At what strain along [110] under uniaxial stress does Sr2TiO4 (I4/mmm) arrive at a band gap of 1.934 eV, give or take 0.006 eV? The search below answers this with PBEsol calculations in VASP. Runs are available at 0, +1.5, +3 and +4.5 % and at no other settings.

To begin with, a run at +4.5 % gives 1.844 eV. Since the opening run was already at an extreme setting and fell short, the search could only move in one direction from there. It turned next to +3 %, which yields 1.891 eV.

Fitting a straight line to the last two points puts the target near +1.6 %. At +1.5 %, the nearest setting available, the result is 1.934 eV. This result is close enough to the target of 1.934 eV, and the search stops.